We want to find the biaxial strain in the (11-20) plane at which In2O3 (R-3c) attains a minimum direct gap of 1.025 eV, to within 0.010 eV. This is done with a series of calculations using PBE+D3(BJ) in CP2K. A run is possible at each of -1, 0, +1 and +2 %, and these are the only settings we can use.

We begin at 0 %, where the calculation yields 0.992 eV. So far the value is below the target. To learn which way to go, we make a second run at +1 %, and it returns 0.904 eV. Since the value moved away from the target, we reverse and try −1 %, which gives 1.027 eV. Since this is within the tolerance, no further runs are needed, and the search ends after three runs. By interpolating between the results, we estimate that 1.025 eV exactly would correspond to about −0.94 %.